**Finding the strain along [010] under uniaxial stress that gives Sc3AlO6 (Cm) a target band gap**

Using PBE in SIESTA, we looked for the strain along [010] under uniaxial stress at which the band gap of Sc3AlO6 (Cm) equals 3.664 eV to within 0.006 eV. The calculations can only be carried out at -1.6, -0.8, 0, +0.8 and +1.6 %, so the answer has to come from among these settings.

The first run, at 0 %, gives 3.628 eV. Because the result is too low and the trend is not yet known, a second calculation follows at −0.8 %, with 3.596 eV. A linear estimate based on the last two runs suggests about +0.90 %, so the next run is at +0.8 %, which comes out at 3.660 eV. The result is within the tolerance, which completes the search after three runs.